The aim is to find which of 11 crystals of space group Cm has a band gap of 3.3 eV, within 0.1 eV. The band gap is calculated with GLLB-SC in GPAW, one candidate at a time. Structural relaxation was carried out in advance with PBEsol, and the values were calculated for those structures. The following table lists the candidates together with their known mean atomic mass.

```
candidate    mean atomic mass (u)
As2PN5                      31.36
ZnCd3Se4                    89.81
AlGaIn3P5                   59.60
ZnCd3S4                     66.36
ZnCd3SeS3                   72.22
ZnCd3Te4                   114.13
Al3BN4                      18.47
Zn5SeS4                     53.41
Ge3Te2S                     84.19
Mg3Cd3Se2S4                 58.03
Mg3Zn3Se2S4                 46.27
```

Previous work on crystals of space group Cm indicates that a higher mean atomic mass usually accompanies a smaller band gap. This relation helps decide which candidate to try next. The first candidate is Al3BN4, and its band gap comes out as 6.1 eV. To bring the value down toward the target, we move to a higher mean atomic mass with ZnCd3SeS3, whose mean atomic mass is 72.22 u. Its result is 2.2 eV. Joining the last two results with a straight line points to a mean atomic mass of about 57.06 u. Among those still untried, Mg3Cd3Se2S4 (58.03 u) is nearest, and its result is 1.5 eV. The calculation for Mg3Cd3Se2S4 did not follow the rule of thumb, as its result lies further from the target. The mean atomic mass is thus only a rough guide, and the search proceeds. To raise the value toward the target, we move to a lower mean atomic mass with Mg3Zn3Se2S4, whose mean atomic mass is 46.27 u. Its result is 2.7 eV. A straight line through the last two results puts the target at a mean atomic mass of about 40.39 u. Of the candidates left, As2PN5 (31.36 u) comes nearest, and it gave 3.4 eV. This crystal is therefore the one that was looked for, and the search ends here.